Which of 8 crystals that contain cadmium has a longitudinal speed of sound of 4.64 km/s, within 0.05 km/s? To find out, the longitudinal speed of sound is calculated with MACE-MPA-0 in MACE for one candidate at a time.

Values of the volume per atom, known from earlier calculations, are available for all candidates and are gathered below.

| candidate | structure | volume per atom (Å³) |
|---|---|---|
| MnZnCd2S4 | Cm | 23.61 |
| Mg3ZnCd4O8 | P1 | 14.43 |
| Cd3PbS4 | Pm-3m | 22.33 |
| Sc2CdSnO6 | P-6m2 | 13.65 |
| HfCd2SnO6 | P4/m | 12.86 |
| Zn4Cd3CuO8 | Cm | 13.86 |
| MnCd3S4 | Pmm2 | 25.16 |
| Mg3Cd3Se4S2 | Cm | 27.41 |

Previous results for crystals that contain cadmium indicate that a larger volume per atom mostly comes with a lower longitudinal speed of sound. Candidates are chosen with this in mind.

The search starts with Sc2CdSnO6. Its longitudinal speed of sound is 5.21 km/s.

This is too high, so a crystal with a larger volume per atom comes next: Cd3PbS4, with 22.33 Å³. It gives 4.01 km/s.

Below the target as it is, this result calls for a crystal with a smaller volume per atom. The choice falls on Mg3ZnCd4O8, with 14.43 Å³, which gives 5.20 km/s.

No further candidate remains whose volume per atom lies between 14.43 Å³ and 22.33 Å³, the range in which the results so far and the rule of the search locate a crystal with 4.64 km/s. The best approach to it was made by Mg3ZnCd4O8, at 5.20 km/s, and the search is concluded.